This search goes through 14 crystals of space group I-4m2, one at a time, until one shows a c-axis phonon-limited hole mobility at 300 K of 482 cm²/(V s) within 20 cm²/(V s). Method: r2SCAN in VASP. Mobilities combine HSE06 bands (VASP) with GGA electron–phonon couplings (Quantum ESPRESSO). Band gap of each candidate, from earlier calculations:

| candidate | band gap (eV) |
|---|---|
| Al2GaAsP2 | 1.851 |
| Zn2CdSeS2 | 1.819 |
| Al2GaSbAs2 | 1.332 |
| Al2GaAs3 | 1.742 |
| Al3SbAs2 | 1.488 |
| Al2GaSb3 | 1.044 |
| Al2GaBiAs2 | 0.705 |
| Al3AsP2 | 1.825 |
| Al2GaP3 | 1.908 |
| Al3As2N | 0.657 |
| Al2BP3 | 1.176 |
| AlB2AsP2 | 0.905 |
| AlGa2AsP2 | 1.766 |
| Al2InSb3 | 1.230 |

The choice follows earlier results for crystals of space group I-4m2: those with a larger band gap mostly have a lower c-axis phonon-limited hole mobility at 300 K.

1. First candidate: Al2GaAs3, with a c-axis phonon-limited hole mobility at 300 K of 245 cm²/(V s).
2. Since the value is too low, Al2GaSbAs2 is tried next for its smaller band gap of 1.332 eV. It gives 366 cm²/(V s).
3. Following a straight line through the last two results, a band gap of about 0.939 eV should fit. AlB2AsP2, with 0.905 eV, is the nearest remaining and gives 985 cm²/(V s).
4. A linear estimate from the last two results points to a band gap near 1.252 eV. The closest remaining candidate is Al2InSb3, at 1.230 eV, which gives 478 cm²/(V s).

This is the crystal sought, and the search ends.